Using VASP 6.6.1 with PBEsol, we change the biaxial strain in the (010) plane for Zn3SeS2 (Imm2) until its mean nearest-neighbour distance lies within 0.001 Å of 2.331 Å. Only -3, -2, -1 and 0 % are available as settings for the runs.

The run at 0 % comes first and returns 2.338 Å. So far the result is too high, and stretching a crystal usually moves its atoms apart. The search therefore moves to −2 % and obtains 2.323 Å. From a straight line through the last two points, the target lies at about −0.9 %. At −1 %, the nearest available setting, the run gives 2.331 Å. That meets the target 2.331 Å within the tolerance. Search complete after three runs.